At which pressure does Sb (bcc) reach a volume per atom of 26.484 Å³, within 0.070 Å³? r2SCAN+SOC calculations in VASP 6.6.1 answer this. The search is restricted to the settings 0, 1, 2 and 4 GPa.

The first run, at 4 GPa, gives 25.490 Å³. The value is too low. Since pressure lowers the volume per atom, the next setting is 1 GPa, which gives 26.498 Å³. This matches 26.484 Å³ within the tolerance. The search ends after two runs.